Using VASP 6.6.1 with PBEsol, we calculate the minimum direct gap of 14 films that contain tin one at a time, until one reaches 3.0 eV within 0.1 eV.

The following table gives the mean nearest-neighbour distance for each candidate, as obtained in earlier calculations.

| candidate | crystal structure | film | mean nearest-neighbour distance (Å) |
|---|---|---|---|
| GeSnO4(010) | Cmmm | 6.6 Å | 1.93 |
| SnSiO4(010) | P2_12_12 | 4.9 Å | 1.73 |
| Sn3PbO8(100) | Cmmm | 10.2 Å | 2.04 |
| ZnSnP2(110) | I-42d | 7.9 Å | 2.38 |
| PbSnS2(110) | P4/mmm | 5.8 Å | 2.60 |
| SnPbTeSe(100) | P4/nmm | 8.8 Å | 2.90 |
| Sn2Sb2Te5(010) | Cm | 6.2 Å | 2.84 |
| MgSnPbSe3(11-20) | P3m1 | 6.2 Å | 2.67 |
| SiSnC(11-20) | P3m1 | 3.6 Å | 2.01 |
| Ba2SnO4(001) | – | 13 Å, Ba at the surface | 2.26 |
| Hf2Sn3O10(001) | – | 8 Å, Hf at the surface | 1.99 |
| Ge4SnTe4Se(11-20) | R3m | 6.3 Å | 2.66 |
| HfZn2SnO6(010) | P2_1/c | 5.4 Å | 1.94 |
| Sn2PbO3(010) | P2_1/m | 3.9 Å | 2.12 |

The choice is guided by what earlier results show for films that contain tin. Within this group, a larger mean nearest-neighbour distance mostly comes with a smaller minimum direct gap. For Hf2Sn3O10(001), the first crystal we calculate, the minimum direct gap is 1.7 eV. This is too low, so we turn to a crystal with a smaller mean nearest-neighbour distance: GeSnO4(010), whose mean nearest-neighbour distance is 1.93 Å. It gives 1.3 eV. The result for GeSnO4(010) moved away from the target, against the rule of thumb, so the mean nearest-neighbour distance is not all that counts. We continue the search. We are below the target, and a crystal with a smaller mean nearest-neighbour distance comes next: SnSiO4(010), at 1.73 Å. Its result is 3.0 eV. This crystal is the one we were looking for, so the search ends here.